Volume per atom of MgAu (CsCl type) as a function of pressure

Goal: find the pressure at which the volume per atom of MgAu (CsCl type) equals 16.46 Å³ to within 0.10 Å³. Method: PBEsol calculations in VASP 6.6.1. For this question, the set of allowed settings is fixed: 0, 5, 10 and 15 GPa.

At 0 GPa, the first run gives 17.26 Å³. At this point the result is too high. It is known that pressure lowers the volume per atom. Applying this, the next setting is 10 GPa, and the run gives 15.82 Å³. A straight line through the last two runs reaches the target at about 5.6 GPa. The nearest available setting is 5 GPa, and it gives 16.46 Å³. The run at 5 GPa gives 16.46 Å³ and meets the target. In total, three runs were made.